Task: find the pressure at which the Young's modulus of Li2S (antifluorite) reaches 105.1 GPa, within 2.0 GPa. We answer this with PBE calculations in VASP. The available settings are 0, 5, 10, 15 and 20 GPa. No other values can be used.

We start at 15 GPa. The result is 112.9 GPa. The result is above the target. To find the direction, we run at 5 GPa. This gives 94.0 GPa. A straight line through the last two points crosses the target near 10.9 GPa. The closest setting we can run is 10 GPa. It gives 105.0 GPa. This is within the tolerance, so the search ends.